Among 13 crystals that contain titanium, one with a density of 11.3 g/cm³ (tolerance 0.1 g/cm³) is sought. The density is calculated candidate by candidate using PET-OMat-S in UPET. The candidates are listed below with their mean atomic mass, which is already known.

```
candidate,structure,mean atomic mass (u)
TiTa2C3,Cmcm,74.3
SrTiO3,I4/mcm,36.7
Zr3Hf2TiC2N4,Amm2,63.2
Ti2SiGe,C2/m,49.1
TiVFe2,P4/mmm,52.6
ZrTiGe,P4/nmm,70.6
TiNbMo2O8,C2/m,38.4
TiNbCN,I-4m2,41.7
TiNbCrN3,P3m1,39.1
Ti5NbC2N2,C2,38.4
Ti2Mo2C3,R3m,46.2
Ti3Mo2N5,Immm,40.6
Ti5VN6,C2/m,31.2
```

For crystals that contain titanium, previous results suggest that the density is mostly higher when the mean atomic mass is higher, and the candidates are chosen with this in mind. The search starts with Ti3Mo2N5, which gives 6.9 g/cm³. Too low, so TiTa2C3 is chosen next for its higher mean atomic mass of 74.3 u. Its result is 11.3 g/cm³. This is the crystal that matches 11.3 g/cm³, so the search finishes here.